We are given 11 crystals of two elements. We look for one whose minimum direct gap equals 4.617 eV to within 0.200 eV. Each candidate is calculated separately with PBE in the unnamed plane-wave code.

We already have the mean atomic mass for each crystal. It is shown in the table.

| candidate | structure | mean atomic mass (u) |
|---|---|---|
| MgSe | R3m | 52 |
| Rb2As3 | Fmmm | 79 |
| BP | R-3m | 21 |
| SiGe3 | R3m | 61 |
| ZrO2 | P4_2/nmc | 41 |
| Cs2Te | P6_3/mmc | 131 |
| Sn3N4 | P31c | 59 |
| Y2O3 | R-3c | 45 |
| GaF3 | R-3c | 32 |
| SiO2 | P6_222 | 20 |
| BaSe | rock salt | 108 |

Earlier results give us a guide for crystals of two elements. In them, the mean atomic mass and the minimum direct gap mostly move in opposite directions. So a higher mean atomic mass points to a smaller minimum direct gap.

1. Step 1: calculate SiGe3. The result is 0.218 eV.
2. The result falls short of the target. The next candidate should have a lower mean atomic mass. We take SiO2, whose mean atomic mass is 20 u, and obtain 5.730 eV.
3. The linear estimate gives a mean atomic mass of 28 u. The best match left is GaF3, at 32 u. The calculation gives 4.690 eV.

That is close enough to 4.617 eV. This crystal is our answer.